The question is which strain along [100] under uniaxial stress brings the volume per atom of HfTi3Si2Ge2 (Pm) to 15.76 Å³, within 0.01 Å³. Calculations with r2SCAN in VASP answer it. The set of possible settings is limited to -3.6, -2.4, -1.2 and 0 %.

Run one is at 0 %. It gives 15.96 Å³.

The value so far is too high. It is known that stretching a crystal usually gives it more volume. This points to -2.4 %. The run there gave 15.76 Å³.

This meets the target of 15.76 Å³ within the tolerance. The search stops after two runs.